One candidate at a time, calculations with PBEsol in VASP determine the minimum direct gap until one of 17 films that contain magnesium gives 2.228 eV within 0.060 eV.

The table below lists the mean nearest-neighbour distance for each candidate, taken from earlier calculations.

```
candidate	crystal structure	film	mean nearest-neighbour distance (Å)
NaMgSb(100)	P4/nmm	11.5 Å	2.923
Mg4ZnO5(110)	C2/m	8.5 Å	1.972
MgZn3Cd2S6(10-10)	P31m	11.7 Å	2.335
MgPbS2(010)	Pmmn	17.1 Å	2.620
MgBeSe2(11-20)	P3m1	11.6 Å	2.287
MgHg2Te3(100)	I-4m2	4.6 Å	2.743
NaMgAs(001)	P4/nmm	14.2 Å	2.824
Mg5Zn5Se6O4(11-20)	–	10 Å, O at the surface	2.163
MgAl2Si2(11-20)	P-3m1	4.1 Å	2.532
MgSiAs2(110)	I-42d	8.4 Å	2.387
MgZn2Te2Se(100)	Imm2	4.3 Å	2.492
MgCd3Se2S2(010)	Cm	10.5 Å	2.488
MgZn3O4(010)	Cm	6.5 Å	1.905
MgSiN2(100)	Pna2_1	7.9 Å	1.766
MgBeHgS3(11-20)	P3m1	5.8 Å	2.234
MgHg2Te2S(11-20)	P3m1	8.9 Å	2.595
MgZn3CdSe5(100)	Imm2	6.1 Å	2.449
```

Earlier results for films that contain magnesium show that those with a larger mean nearest-neighbour distance mostly have a smaller minimum direct gap. This guides the choice of candidates. The search starts with Mg4ZnO5(110), whose minimum direct gap comes out at 1.766 eV. The result falls short of the target. The search moves to a smaller mean nearest-neighbour distance and takes MgSiN2(100) (1.766 Å), which gives 2.268 eV. This matches the target of 2.228 eV, and the search ends after two runs.